### Screening crystals that contain calcium for a chosen value of the formation energy

Here the search runs over 11 crystals that contain calcium, seeking a formation energy of -2.8004 eV/atom within 0.1000 eV/atom. We compute one candidate at a time, with SevenNet-0 in SevenNet. For reference, the table below lists the volume per atom of every candidate, taken from earlier calculations.

| candidate | volume per atom (Å³) |
|---|---|
| BaCaRu2O6 (P4/mmm) | 12.761 |
| Ca3Ag3AsP2 (P-6) | 20.741 |
| SrCaHf2O6 (P4/mmm) | 14.017 |
| CaMg7O2F12 (Pm) | 11.404 |
| KCaBi (P4/nmm) | 41.975 |
| CaPd2Ge2 (I4/mmm) | 19.365 |
| CaLi4CdGe2 (R-3m) | 17.877 |
| CaNbO3 (R-3c) | 12.810 |
| Ca2HfRuO6 (P4/mmm) | 12.997 |
| CaSc2HfO6 (P4/mmm) | 12.606 |
| Sr2CaHf2O7 (I4mm) | 14.659 |

For crystals that contain calcium, previous results suggest that the formation energy is mostly higher where the volume per atom is larger. The choice is guided by this.

1. Our first choice is CaPd2Ge2. Its formation energy is -0.7207 eV/atom.
2. To bring the value down, we pick CaMg7O2F12, whose volume per atom of 11.404 Å³ is smaller. This yields -3.3263 eV/atom.
3. A straight line through the last two results puts the target at a volume per atom of about 13.011 Å³. Of the candidates left, Ca2HfRuO6 comes nearest (12.997 Å³), and it gives -2.4712 eV/atom.
4. That is too high, so next we take a crystal with a smaller volume per atom: CaSc2HfO6, whose volume per atom is 12.606 Å³. It gives -2.8234 eV/atom.

So this crystal is the answer, matching -2.8004 eV/atom closely enough.